# Finding a crystal with a chosen volume per atom among crystals of space group C2/m

Which of these 11 crystals of space group C2/m has a volume per atom of 17.2 Å³, within 0.7 Å³? We calculate the volume per atom for one candidate at a time, using PBE in GPAW.

We already have the mean atomic mass for all candidates, as listed here:

```
candidate  mean atomic mass (u)
AlGaSe3                   66.72
Hf3GeO8                   61.34
Zr2Hf5N7                  83.78
Sc2InN3                   41.13
AlGaTe3                   95.90
Cd2SeS                    83.96
Pb6Te5O                  158.10
InBP2                     46.89
AlGaS3                    38.58
Al5In                     41.62
Zr2Si3Ge                  56.56
```

To choose well, we use what earlier results show for crystals of space group C2/m, namely that a higher mean atomic mass mostly comes with a larger volume per atom. We start with AlGaSe3. Its volume per atom comes out as 23.1 Å³. The value is above the target. We move to a lower mean atomic mass and pick Sc2InN3, with 41.13 u, which gives 11.9 Å³. A linear estimate based on the last two results points to a mean atomic mass of about 53.24 u. We pick Zr2Si3Ge, whose mean atomic mass of 56.56 u is nearest among the remaining crystals, and get 17.2 Å³. We have found our crystal, so the search is finished.